## Target density of states near the Fermi level of Hf2Ti2CN (Cmmm): scan over thickness of a film with (010) faces

Calculations with PBE in Quantum ESPRESSO 7.5 were run for Hf2Ti2CN (Cmmm) to find the thickness of a film with (010) faces giving a density of states near the Fermi level of 0.72 states/eV per atom, within 0.02 states/eV per atom. Only the settings 3.8, 7.6, 11.4 and 15.3 Å were accessible to the calculations.

Starting at 11.4 Å, the calculation returned 0.82 states/eV per atom. The value was above the target. Since a single run gave no direction, we tried 3.8 Å next, which gave 1.11 states/eV per atom. The result moved further from the target, so the search switched direction to 15.3 Å, giving 0.72 states/eV per atom. That result was close enough to 0.72 states/eV per atom, so the search stopped after three runs.